### Finding the shear strain between [001] and [100] that gives CaH2 (Pnma) the wanted band gap

The task is to find the shear strain between [001] and [100] that brings the band gap of CaH2 (Pnma) to 4.772 eV, within 0.005 eV, using PBE0@PBE in GPAW. One thing to keep in mind is that the structures were relaxed beforehand with a different method, PBE. Before guessing, remember that the setting can only be 0, +2.25, +4.5 and +6.75 %, because those are the runs we are able to do.

First we try 0 %, which gives 4.873 eV. Look at where we started: an end of the range, and the value was already too high. Only one direction is left, so we go to +4.5 %, which gives 4.829 eV. Right direction, but not far enough yet. Next is +6.75 %, further along, with 4.772 eV. So +6.75 % is our answer, with 4.772 eV, found in three runs.